## Searching crystals that contain silicon for a wanted longitudinal speed of sound

Among 15 crystals that contain silicon, which one reaches a longitudinal speed of sound of 5.7 km/s, within 0.2 km/s? We calculate the longitudinal speed of sound with r2SCAN in the unnamed plane-wave code, candidate by candidate. Each candidate's mean atomic mass is known in advance, as follows:

```
candidate     structure  mean atomic mass (u)
Mg4HfSiO8         F-43m                    31
Ta3Si             Pm-3n                   143
HfTa2SiC4          P3m1                    77
SiGe6Sn4C            Cm                    79
Si13Ge               R3                    31
TaNiSi     half-Heusler                    89
Mg4TiSiO8         F-43m                    22
SiGeSn2O8          Cmm2                    39
LiAlSi           P4/nmm                    21
V2SiC            P4/mmm                    35
ZrPtRuSi2         I-4m2                    89
ScAlSi2O7            C2                    22
RuSi          CsCl type                    65
SiGeO4              I-4                    27
Si13Sn               R3                    35
```

Among crystals that contain silicon, a higher mean atomic mass mostly goes with a lower longitudinal speed of sound. Earlier results show this. It guides which candidate to try next. First candidate: SiGeSn2O8, with a longitudinal speed of sound of 8.0 km/s. The last result is too high. So the next candidate has a higher mean atomic mass: TaNiSi, at 89 u. It gives 5.6 km/s. This is the crystal we were looking for. Its result matches the target, 5.7 km/s.